Electronic permittivity of crystals of two elements: selection of a candidate

This section searches 12 crystals of two elements for an electronic permittivity of 6.3, with a tolerance of 0.3. The electronic permittivity of each candidate is computed in turn with VASP at the PBEsol level.

The following table gives the band gap of every candidate. These values come from earlier calculations.

```
candidate     structure  band gap (eV)
Ta2O5              Cmmm            2.1
Ga2O3              R-3c            2.7
Mg2C       antifluorite            0.7
CaCl2            rutile            5.3
SrTe          rock salt            1.6
SrS           rock salt            2.3
GaP         zinc blende            1.5
LiCl          rock salt            6.4
KF            rock salt            6.1
AgH            wurtzite            0.8
AgBr          rock salt            0.5
SrSe          rock salt            2.0
```

Among crystals of two elements, a larger band gap has mostly gone together with a lower electronic permittivity in earlier results, and the choice was made accordingly.

The first candidate is SrS, with an electronic permittivity of 4.9.

Too low a value calls for a smaller band gap. The next candidate, GaP with 1.5 eV, gives 10.6.

From the last two results, a linear estimate gives roughly 2.1 eV for the band gap. The candidate left that comes nearest is Ta2O5 (2.1 eV). It gives 5.5.

A straight line through the last two results puts the target at a band gap of about 2.0 eV. Of the candidates left, SrSe comes nearest, with 2.0 eV, and it gives 5.4.

For SrSe, the result moved away from the target despite the rule of thumb. This indicates that band gap alone is not decisive. Because the result is too low, SrTe is calculated next, as its band gap of 1.6 eV is smaller. It gives 6.2.

The search ends here, as this crystal fits the target. In total, five runs were made.